The question is which of 13 crystals that contain lead has a volume per atom of 28.706 Å³, within 0.700 Å³. I calculated the volume per atom with PBE in VASP, one candidate at a time.

Known mean atomic mass for all candidates:

| candidate | structure | mean atomic mass (u) |
|---|---|---|
| CaTi2PbO6 | I4mm | 43.9 |
| Pb2Bi | P6/mmm | 207.8 |
| Ti2Fe2Pb | P4/mbm | 82.9 |
| CeSc2PbO6 | R32 | 53.3 |
| Zn5PbS6 | P3m1 | 60.5 |
| HgPbTe2 | P-4m2 | 165.7 |
| Ag6PbO5 | I4mm | 77.9 |
| Ge4PbTe3Se2 | I4mm | 103.8 |
| SnPb2O4 | P4_2/mbc | 85.3 |
| Ca2SnPbO6 | C2/m | 50.2 |
| BaZn3Pb2O6 | C2 | 70.3 |
| Al4InPb | P2/m | 71.7 |
| Mn6GePbC2 | P4/mmm | 63.3 |

The earlier results for crystals that contain lead point to a trend: a higher mean atomic mass mostly goes along with a larger volume per atom. That's what guides the choice here. I started with Zn5PbS6, which gives 22.181 Å³. That's too low, so next is a crystal with a higher mean atomic mass: Ge4PbTe3Se2, at 103.8 u. It gives 28.511 Å³. This one meets the target of 28.706 Å³, so the search ends here after two runs.